Target: band gap of 1.99 eV (tolerance 0.10 eV). Candidates: 13 crystals that contain magnesium. Method: HSE06, the unnamed code, one candidate per run. For each candidate, the formation energy from earlier calculations is listed below.

| candidate | formation energy (eV/atom) |
|---|---|
| MgAl4As4Se (R3m) | −0.76 |
| MgZn7Si4 (P-43m) | 0.09 |
| Mg2Zn3SeS4 (I-4m2) | −1.17 |
| MgMnW2O8 (P2) | −2.30 |
| Mg2InCuS4 (I-42m) | −1.10 |
| Mg3N2 (P6_3/mmc) | −0.71 |
| MgCdSe2 (Cm) | −1.09 |
| MgPd4O8 (R-3m) | −0.53 |
| BaMgSi3 (I-4m2) | −0.14 |
| MgAg2GeSe4 (I-4) | −0.58 |
| MgCdS2 (P4/mmm) | −1.09 |
| Ca3MgC4N8 (R-3m) | −0.83 |
| MgCu2SiSe4 (I-42m) | −0.69 |

Among crystals that contain magnesium, a higher formation energy has mostly gone with a smaller band gap in earlier results, and the search uses this.

The first candidate is MgMnW2O8. Its band gap is 3.24 eV.

The value is too high. Mg2Zn3SeS4, whose formation energy is higher at −1.17 eV/atom, is calculated next and gives 3.48 eV.

The result for Mg2Zn3SeS4 moved away from the target, contrary to the rule of thumb. Formation energy is therefore not the only factor. Since the value is above the target, MgAg2GeSe4 is chosen for its higher formation energy (−0.58 eV/atom). Result: 1.60 eV.

This is too low, so a crystal with a lower formation energy is next: MgAl4As4Se, with −0.76 eV/atom. It gives 2.03 eV.

The crystal sought has been found, after four runs.